### Finding the share of Te replaced by S that sets the lattice parameter a of MgCd3Te2Se2 (Pm)

For MgCd3Te2Se2 (Pm), the share of Te replaced by S is varied until the lattice parameter a lies within 0.020 Å of 6.812 Å. The lattice parameter a at each setting is calculated with PBEsol in GPAW. Runs are available only at 0, 25, 50, 75 and 100 %.

We begin at 25 % and obtain 7.122 Å. The value exceeds the target. With a single point the direction is unknown, so the next run is at 75 %, giving 6.903 Å.

The last two results, joined by a straight line, point to about 96 %. We run the nearest available setting, 100 %, and obtain 6.814 Å. This is within the tolerance, and the search ends.